## Finding the biaxial strain in the (10-10) plane that gives YNi4B (P6/mmm) a chosen density

At which biaxial strain in the (10-10) plane does the density of YNi4B (P6/mmm) reach 7.79 g/cm³, within 0.02 g/cm³? This section answers the question with LDA calculations in CP2K 2026.2. The runs can only be made at the following settings: 0, +1.2, +2.4 and +3.6 %.

At 0 %, the first run gives a value of 8.00 g/cm³. At this point the value is too high. It is known that stretching a crystal usually lowers its density, so the search moves to +1.2 %. The result there is 7.89 g/cm³. A straight line through the last two runs reaches the target at about +2.3 %. The nearest available setting is +2.4 %, which gives 7.78 g/cm³. Since this is close enough to 7.79 g/cm³, the search is complete.